Protocol: selecting one of the crystals that contain oxygen by its mean nearest-neighbour distance

Aim: a crystal among 10 crystals that contain oxygen with a mean nearest-neighbour distance of 1.995 Å, within 0.010 Å. Method: MACE-MPA-0 in MACE 0.3.16, one candidate at a time.

I use the known mean atomic mass of each candidate, given in this table:

```
candidate               mean atomic mass (u)
TiTeH2O6 (R-3)                         27.35
Sr2ZrPbO6 (P4/mmm)                     56.97
TiSnPb2O6 (Imm2)                       67.70
Ca2AgIO6 (Fm-3m)                       41.09
Sr2ZrNbS2O4 (I4/m)                     48.75
Al2GaIn3Cu6O12 (P-31m)                 43.39
Ba2RuSnO6 (P4/mmm)                     59.04
MoTe3O12 (P4/m)                        41.92
Zr3TiO8 (I-42m)                        37.46
SrNb2PbO6 (P4/mmm)                     57.66
```

Earlier results for crystals that contain oxygen show that those with a higher mean atomic mass mostly have a larger mean nearest-neighbour distance. I use this to guide the choice of the next candidate.

My first calculation is for Ca2AgIO6. It gives 2.138 Å.

With the result above the target, I go to a lower mean atomic mass and calculate Zr3TiO8 (37.46 u). It gives 1.999 Å.

That matches the target of 1.995 Å within the tolerance, and I stop after two runs.